## Finding the biaxial strain in the (001) plane that gives Si (diamond) the wanted band gap

We want to find the biaxial strain in the (001) plane that brings the band gap of Si (diamond) to 0.50 eV, within 0.01 eV. The band gap is calculated with r2SCAN, using VASP. The available settings are limited to -2.25, -1.5, -0.75 and 0 %, and no runs are possible between or beyond them.

The first run, at 0 %, gives 0.79 eV.
The starting setting sat at the edge of what is available, and the value it produced is too high. That leaves only settings on one side. Running -1.5 % next gives 0.60 eV.
A straight line through the last two runs reaches the target at about -2.29 %. The nearest available setting is -2.25 %, which gives 0.51 eV.
With this result inside the tolerance, the search for 0.50 eV is complete after three runs.